Using PET-OMat-S in UPET, we look for the biaxial strain in the (10-10) plane at which GaB4N5 (R3m) has a density of 4.343 g/cm³, give or take 0.010 g/cm³. We can only run the calculation at -1, 0, +1 and +2 %.

To begin with, we calculate at +1 % and get 4.279 g/cm³. The value so far is too low. Since stretching a crystal usually lowers its density, the next setting to try is -1 %, which gave 4.418 g/cm³. The linear estimate from the last two runs is about +0.1 %. The nearest setting we can use is 0 %, and it gives 4.348 g/cm³. This is close enough to the target of 4.343 g/cm³, and the search ends after three runs.